This section looks for a crystal among 9 crystals that contain titanium whose Debye temperature is 473 K, within 10 K. Candidates are calculated one after another with r2SCAN in VASP. Earlier calculations give the mean nearest-neighbour distance for every candidate, as listed here.

| candidate | structure | mean nearest-neighbour distance (Å) |
|---|---|---|
| TiGeO4 | Cmmm | 1.9128 |
| TiGa | P4/mmm | 2.7982 |
| TiAl2O5 | Cmcm | 1.8498 |
| Ba2TiPbO6 | Fm-3m | 2.1830 |
| TiAl | P4/mmm | 2.8138 |
| Ti3TaC4 | Pm-3m | 2.1853 |
| PbTiO3 | cubic perovskite | 2.1269 |
| TiIn | P4/mmm | 2.9824 |
| TiO2 | C2/m | 1.8563 |

The choice of candidates follows a pattern seen in earlier results for crystals that contain titanium: a larger mean nearest-neighbour distance mostly comes with a lower Debye temperature.

The search begins with TiGeO4, which gives 783 K. Too high. The search turns to TiGa, whose mean nearest-neighbour distance of 2.7982 Å is larger, and finds 469 K. With this result, the search has found its crystal.